Finding the share of Zr replaced by Nb that gives ZrO2 (Pca2_1) a target lattice parameter c

The aim is to find the share of Zr replaced by Nb at which ZrO2 (Pca2_1) has a lattice parameter c of 5.130 Å (tolerance 0.001 Å). Calculations were run with PET-OMat-S in UPET. The available settings are limited to 0, 6.25, 12.5 and 25 %.

A first calculation at 25 % returns 5.113 Å. An undershoot at the very first run, which used the outermost setting, leaves a single direction open. Moving one step in that direction, to 12.5 %, gives 5.125 Å.

The last two runs, joined by a straight line, point to about 7.3 %. Taking the nearest available setting, 6.25 %, gives 5.130 Å. The value is accepted, being within the tolerance, and the search ends.